We asked at which pressure the density of Pt2Si (I4/mmm) reaches 14.911 g/cm³, to within 0.020 g/cm³, and answered this with PBE calculations in SIESTA. Runs could be performed only at 0, 1.5, 3 and 6 GPa.

We started at 0 GPa, which gives 14.505 g/cm³. At this point the value is too low. It is known that pressure raises the density. Following this, we chose 1.5 GPa, which gives 14.606 g/cm³.

The linear estimate based on the last two runs is about 6.0 GPa. At 6 GPa, the nearest setting available, the result is 14.916 g/cm³. This is within the tolerance, so the search is complete.